Picking a candidate from point defects in crystals that contain hydrogen with a given maximum gap near the Fermi level

The question is which of 13 point defects in crystals that contain hydrogen has a maximum gap near the Fermi level of 3.0 eV, within 0.2 eV. The maximum gap near the Fermi level is calculated with PBEsol in the unnamed plane-wave code, one candidate at a time.

From earlier calculations we already know the distance to the site's neighbours of each candidate:

```
candidate     crystal structure                                                               defect  mean distance to neighbours (Å)
CsPH2O4                    P2_1                                                               25% Sn                             1.96
CsHClF                     Ima2                                            S-doped, cell of 32 atoms                             1.71
MnH4Cl2O2                  C2/m                                           Cr-doped, cell of 36 atoms                             2.00
LiHS                       Ama2                                           Zn-doped, cell of 48 atoms                             2.34
KPH2O4                     Fdd2                                           As-doped, cell of 32 atoms                             1.70
K2MgH4                   I4/mmm  Eu-doped, +3.6% biaxial strain in the (001) plane, cell of 63 atoms                             2.53
Na2H6SeSO10                  P1                                           Hg-doped, cell of 40 atoms                             2.66
Cd2H2BrClO2                P3m1                                           Se-doped, cell of 32 atoms                             2.78
Li4HN                    I4_1/a                                            O-doped, cell of 60 atoms                             2.06
MnNiHO3                  Cmc2_1                                           Au-doped, cell of 24 atoms                             2.15
AlHO2                      Pa-3                                            F-doped, cell of 32 atoms                             1.50
KHF2                     I4/mcm                                            S-doped, cell of 32 atoms                             1.58
LiH3C3N3ClO3                R3m                                           Br-doped, cell of 56 atoms                             2.14
```

For point defects in crystals that contain hydrogen, previous results suggest that the distance to the site's neighbours and the maximum gap near the Fermi level tend to move in opposite directions. So a candidate with a larger distance to the site's neighbours is likely to have a smaller maximum gap near the Fermi level.

Starting with CsPH2O4 with 25% Sn, the result is 3.6 eV.

To bring the value down, the next candidate needs a larger distance to the site's neighbours. That is Br-doped LiH3C3N3ClO3, with 2.14 Å, which gives 4.6 eV.

The result for Br-doped LiH3C3N3ClO3 moved away from the target. The distance to the site's neighbours is a guide here, not the whole story. To bring the value down, the next candidate needs a larger distance to the site's neighbours. That is Eu-doped K2MgH4, with 2.53 Å, which gives 2.3 eV.

The linear estimate through the last two runs is a distance to the site's neighbours near 2.41 Å. The best match left is Zn-doped LiHS, with 2.34 Å, giving 3.1 eV.

So this crystal is the one, found after four runs.